For PbF2 (Pnma), the biaxial strain in the (001) plane is to be found at which the minimum direct gap comes to 7.200 eV ± 0.004 eV. Each setting is calculated with GLLB-SC in GPAW. Lattice and atomic positions were taken from an earlier relaxation carried out with PBEsol. We can perform runs at 0, +1.2, +2.4 and +3.6 %, but at no other settings.

The first run, at 0 %, gives 7.169 eV. The starting setting was the most extreme one available, and the value it produced was too low. It follows that the answer must lie among the settings on one side only. The next step therefore takes +2.4 %, with the result 7.220 eV.

From the last two results a linear estimate of +1.5 % follows. The nearest available setting to this is +1.2 %, which gives 7.200 eV. The target is reached at +1.2 %, where the calculation gives 7.200 eV. In all, three runs were made.

For reference, every run from the steps above is collected here in the order it was made.

```
strain (%)  minimum direct gap (eV)
0                             7.169
2.4                           7.220
1.2                           7.200
```